The aim is to find the share of In replaced by Al at which InCuO2 (R-3m) has a mean nearest-neighbour distance of 1.894 Å, within 0.002 Å. Method: PBEsol in the unnamed plane-wave code. Runs are possible only at the following settings: 0, 33.3, 66.7 and 100 %.

A run at 100 % yields 1.865 Å. Starting at the extreme setting left a value that is too low. Every remaining setting lies on one side. The next run uses 33.3 % and gives 1.895 Å. Close enough to the target. Search finished after two runs. An interpolation between the runs gives about 35.5 % for exactly 1.894 Å.